# Worked example: choosing among crystals that contain germanium by effective electron mass

The task is to pick from 8 crystals that contain germanium the one whose effective electron mass comes within 0.02 mₑ of 0.67 mₑ. Calculations with LDA in GPAW 26.7.0 are run for one candidate at a time. The calculations were done on structures relaxed beforehand with a separate method, rev-vdW-DF2. The minimum direct gap of every candidate is already known from earlier calculations, and the values are collected in the following table.

| candidate | structure | minimum direct gap (eV) |
|---|---|---|
| BaGeF4 | P4/nmm | 3.821 |
| Y2Ge2Te5 | P-3m1 | 0.884 |
| Ge2IN | Pmn2_1 | 0.946 |
| Ge4TeSe3 | P4mm | 0.536 |
| BaGeBr4 | P4/nmm | 2.313 |
| BaGeCl4 | P4/nmm | 2.779 |
| ScGe2SbS5 | P3m1 | 0.810 |
| Ge2SeS | Amm2 | 0.693 |

The search is guided by a trend seen in earlier results for crystals that contain germanium. In these, the ones with a larger minimum direct gap mostly have a larger effective electron mass as well.

First we calculate BaGeCl4 and obtain an effective electron mass of 0.48 mₑ. Since the result is too low, we choose BaGeF4, whose minimum direct gap of 3.821 eV is larger. The calculation gives 0.68 mₑ. This crystal is therefore the one we were looking for.